# Formation energy across crystals of space group P6_3/mmc: a screening study

This search covers 16 crystals of space group P6_3/mmc, and the aim is a formation energy of -1.4933 eV/atom within 0.1000 eV/atom. Candidates are calculated one by one with SevenNet-0 in SevenNet. The table below lists the mean nearest-neighbour distance for each candidate, taken from earlier calculations.

| candidate | mean nearest-neighbour distance (Å) |
|---|---|
| ScInO3 | 2.1058 |
| LaCuO2 | 1.9744 |
| LaF3 | 2.4221 |
| CsTaTe3 | 3.0662 |
| YGa3 | 2.8519 |
| GaBiO3 | 2.0460 |
| TaPd3 | 2.7726 |
| Nb2Al | 2.7174 |
| AlAuO2 | 1.9904 |
| In3Ag | 2.8919 |
| Re2N | 2.1852 |
| HfMn2 | 2.5730 |
| NaFeSn | 2.8557 |
| V2AlC | 2.2001 |
| Ti3Al | 2.8171 |
| Mg3N2 | 2.0885 |

Among crystals of space group P6_3/mmc, a larger mean nearest-neighbour distance has mostly gone with a higher formation energy in earlier results. The choice of candidates follows this trend.

First in line is LaCuO2, whose formation energy is -2.3718 eV/atom.

This is too low, so a crystal with a larger mean nearest-neighbour distance is next: V2AlC, with 2.2001 Å. It gives -0.5499 eV/atom.

From a linear estimate through the last two results, the target lies near a mean nearest-neighbour distance of 2.0832 Å. The closest remaining candidate is Mg3N2, at 2.0885 Å, which gives -0.7133 eV/atom.

The value lies above the target, so the search turns to a smaller mean nearest-neighbour distance and takes AlAuO2, at 1.9904 Å. This gives -1.9134 eV/atom.

The last two results, joined by a straight line, point to a mean nearest-neighbour distance near 2.0247 Å. Next is GaBiO3, whose mean nearest-neighbour distance of 2.0460 Å is closest, and it gives -1.4893 eV/atom.

This crystal is the one the search was looking for, found after five runs.